The search covers 9 films that contain gallium. Target: a surface energy of 0.655 J/m², within 0.070 J/m². Each candidate is calculated in turn, with PBE in VASP.

Known values of the mean nearest-neighbour distance, from earlier calculations, are as follows:

```
candidate         crystal structure    film  mean nearest-neighbour distance (Å)
GaAl3N4(11-20)                 P3m1   7.9 Å                                 1.86
GaInAs2(11-20)                 P3m1   6.3 Å                                 2.52
Al2GaInN4(100)                  I-4  11.5 Å                                 1.90
Ga6As5P(010)                     Cm   6.1 Å                                 2.44
Ga2PN(11-20)                    R3m   7.1 Å                                 2.03
Ga5Sb3As2(11-20)                R3m   6.4 Å                                 2.58
GaInN2(11-20)                   R3m   5.1 Å                                 1.95
GaAlSb2(11-20)                  R3m   8.8 Å                                 2.68
GaCuPCl(11-20)                  R3m   7.7 Å                                 2.24
```

For films that contain gallium, mean nearest-neighbour distance and surface energy tend to move in opposite directions. Earlier results show a larger mean nearest-neighbour distance mostly paired with a lower surface energy. This steers the choice. The first candidate is GaAlSb2(11-20). Its surface energy comes out at 0.493 J/m². Too low. Ga5Sb3As2(11-20), with a smaller mean nearest-neighbour distance of 2.58 Å, comes next. It yields 0.471 J/m². The result for Ga5Sb3As2(11-20) moved away from the target. This goes against the rule of thumb. The mean nearest-neighbour distance alone does not decide the outcome. Next, GaInAs2(11-20) was chosen for its smaller mean nearest-neighbour distance of 2.52 Å, since the previous value was too low. It yields 0.424 J/m². Against expectation, GaInAs2(11-20) moved the result away from the target. The mean nearest-neighbour distance does not explain everything. Since the result is too low, the next candidate has a smaller mean nearest-neighbour distance. For Ga6As5P(010) (2.44 Å), we obtain 0.613 J/m². This crystal fits the requirement. No further candidates are needed.